## Finding a target density among crystals of space group Imm2 that contain selenium

We look for a density of 5.7 g/cm³, within 0.1 g/cm³, among 10 crystals of space group Imm2 that contain selenium. Each candidate is calculated separately. The method is PBEsol, the program VASP. For each candidate we already know the mean atomic mass:

\begin{tabular}{lr}
\hline
candidate & mean atomic mass (u) \\
\hline
BiSbTe2Se & 133 \\
CdSn2TeSe2 & 106 \\
Pb3TeSeS & 143 \\
BiSb3Te5Se & 129 \\
Mg5SeS4 & 33 \\
Zn3Hg2SeS4 & 80 \\
InSb2AsTe4Se2 & 110 \\
Mg3Pb2SeS4 & 69 \\
Cd5TeSe2S2 & 91 \\
Hg5TeSe2S2 & 135 \\
\hline
\end{tabular}

Earlier results for crystals of space group Imm2 that contain selenium show a pattern. Those with a higher mean atomic mass mostly have a higher density. We use this to choose the next candidate. We start with BiSb3Te5Se. The result is 7.1 g/cm³. Too high. We need a lower mean atomic mass, so we take CdSn2TeSe2 (106 u). It gives 6.6 g/cm³. The straight line through the last two results reaches the target at a mean atomic mass of about 65 u, and Mg3Pb2SeS4 (69 u) is closest among those left. It gives 4.2 g/cm³. A linear estimate through the two most recent results gives a mean atomic mass of about 92 u. Of the candidates still available, Cd5TeSe2S2 lies nearest at 91 u, and its result is 5.4 g/cm³. No crystal was found. The wanted mean atomic mass lies between 91 u and 106 u, judging by the results and the rule that guided the search. The untried candidates all fall outside this range. The closest was Cd5TeSe2S2, with 5.4 g/cm³.